# Identifying, among crystals of space group P3m1 that contain nitrogen, a crystal of given formation energy

Which of 15 crystals of space group P3m1 that contain nitrogen has a formation energy of -0.388 eV/atom, within 0.050 eV/atom, is determined by calculating the formation energy of one candidate at a time with PBE in SIESTA 5.4.2. For each candidate, the volume per atom from earlier calculations is given in the following table.

| candidate | volume per atom (Å³) |
|---|---|
| Nb5MoC3N3 | 10.95 |
| ScAl2InN4 | 13.02 |
| Al2Ga4AsN5 | 13.78 |
| HfTiNbN3 | 10.82 |
| Mg4SiSn3N8 | 13.81 |
| Ga4In4As5N3 | 22.12 |
| TiNbN | 13.12 |
| Al4Ga2As5N | 21.70 |
| Al2Ga4PN5 | 12.78 |
| MgCuNF | 14.08 |
| HfCuN2 | 12.05 |
| Al3P2N | 17.40 |
| Al2Ga4SbN5 | 14.27 |
| ZrHgSbN | 26.46 |
| CrRuN2 | 11.07 |

Earlier results for crystals of space group P3m1 that contain nitrogen show that those with a larger volume per atom mostly have a higher formation energy. This guides the choice of candidates. For the first candidate, Al2Ga4PN5, the formation energy comes out as -0.711 eV/atom. With the value too low, the next choice is Al3P2N, whose volume per atom of 17.40 Å³ is larger. The calculation gives -0.653 eV/atom. This is below the target, so a crystal with a larger volume per atom is taken next: Al4Ga2As5N, with a volume per atom of 21.70 Å³. It gives -0.399 eV/atom. The value is within the tolerance of the target, so this is the crystal that was looked for, and three runs were needed.